Suppose a defect formation energy of 6.16 eV is required, within 0.10 eV. Which of 15 oxygen vacancies in crystals that contain oxygen provides it? We calculate candidates one at a time, using VASP 6.6.1 with PBE. The maximum shift of a host atom of each candidate is known from earlier calculations and is listed in the table below.

```json
[
  {"candidate": "LaYTa2O8", "crystal structure": "P2", "defect": "O vacancy (site 2 of 4), cell of 23 atoms", "max. shift of a host atom (Å)": 0.3},
  {"candidate": "Li6ZnO4", "crystal structure": "P4_2/nmc", "defect": "O vacancy, cell of 43 atoms", "max. shift of a host atom (Å)": 0.4},
  {"candidate": "Li2TaNbO6", "crystal structure": "R3", "defect": "O vacancy (site 2 of 2), cell of 39 atoms", "max. shift of a host atom (Å)": 0.1},
  {"candidate": "GaInCdO4", "crystal structure": "Imma", "defect": "O vacancy (next to 1 Cd, 1 Ga and 2 In), cell of 27 atoms", "max. shift of a host atom (Å)": 0.5},
  {"candidate": "BaSrNb2O6", "crystal structure": "Fm-3m", "defect": "O vacancy, cell of 29 atoms", "max. shift of a host atom (Å)": 0.0},
  {"candidate": "Na5ReO6", "crystal structure": "C2/m", "defect": "O vacancy (site 2 of 2), cell of 35 atoms", "max. shift of a host atom (Å)": 0.4},
  {"candidate": "La2TiZnO6", "crystal structure": "R-3", "defect": "O vacancy, cell of 29 atoms", "max. shift of a host atom (Å)": 0.7},
  {"candidate": "Ta3NbO10", "crystal structure": "Pm", "defect": "O vacancy (site 2 of 10), cell of 27 atoms", "max. shift of a host atom (Å)": 0.3},
  {"candidate": "ScTaO4", "crystal structure": "I4_1md", "defect": "O vacancy (next to 2 Sc and 1 Ta), cell of 35 atoms", "max. shift of a host atom (Å)": 0.1},
  {"candidate": "W3MoO12", "crystal structure": "Pmm2", "defect": "O vacancy (site 1 of 5), cell of 31 atoms", "max. shift of a host atom (Å)": 0.4},
  {"candidate": "KLiTa2O6", "crystal structure": "Pmm2", "defect": "O vacancy (next to 2 Ta), cell of 29 atoms", "max. shift of a host atom (Å)": 0.1},
  {"candidate": "Mg5ZnO6", "crystal structure": "P2/m", "defect": "O vacancy (site 3 of 4), cell of 23 atoms", "max. shift of a host atom (Å)": 0.3},
  {"candidate": "NiN2O6", "crystal structure": "Pa-3", "defect": "O vacancy, cell of 35 atoms", "max. shift of a host atom (Å)": 0.2},
  {"candidate": "Zr2HfSiO8", "crystal structure": "I-4", "defect": "O vacancy (4-fold site), cell of 23 atoms", "max. shift of a host atom (Å)": 0.2},
  {"candidate": "MgZn3O4", "crystal structure": "Pmm2", "defect": "O vacancy (next to 2 Mg and 2 Zn), cell of 31 atoms", "max. shift of a host atom (Å)": 0.2}
]
```

To guide the choice, we use a trend from earlier results for oxygen vacancies in crystals that contain oxygen: those with a larger maximum shift of a host atom mostly have a lower defect formation energy. For the O vacancy in La2TiZnO6, the first candidate, the result is 4.85 eV. Too low, then. Next is the O vacancy in GaInCdO4, whose maximum shift of a host atom of 0.5 Å is smaller, and it yields 3.35 eV. Against the rule of thumb, the result for the O vacancy in GaInCdO4 moved away from the target, so maximum shift of a host atom is not all that counts. The search continues. As the value falls short of the target, the next candidate should have a smaller maximum shift of a host atom. This is the O vacancy in NiN2O6, at 0.2 Å, which gives 1.22 eV. Here the rule of thumb fails: the O vacancy in NiN2O6 lies further from the target, so more than maximum shift of a host atom matters. The search proceeds. To bring the value up, the next candidate has a smaller maximum shift of a host atom: the O vacancy in BaSrNb2O6 (0.0 Å). It returns 6.17 eV. With this crystal the search ends after four runs.